Calculations with HSE06 in VASP, one candidate at a time, are to find which of 9 crystals of space group Cm that contain sulfur has a band gap of 1.20 eV within 0.05 eV. The calculations start from structures relaxed earlier with rev-vdW-DF2.

The table gives the known mean atomic mass of each candidate.

\begin{tabular}{lr}
\hline
candidate & mean atomic mass (u) \\
\hline
GeTe3S & 97 \\
Sn4SbAs3Te8S2 & 106 \\
Sn8Se5S3 & 90 \\
PbTe3S & 124 \\
Sn8Se3S5 & 84 \\
Sn8Se7S & 96 \\
Ge4TeSeS2 & 70 \\
Pt2Se3S & 110 \\
Ge8TeSe3S4 & 67 \\
\hline
\end{tabular}

For crystals of space group Cm that contain sulfur, earlier results show that a higher mean atomic mass mostly goes with a smaller band gap, and this guides the choice.

First, Sn8Se5S3 is calculated, giving 1.13 eV. This result is too low, so a crystal with a lower mean atomic mass is taken next: Sn8Se3S5, with a mean atomic mass of 84 u. It gives 1.17 eV. The crystal sought is thus found, its value meeting the target of 1.20 eV within the tolerance.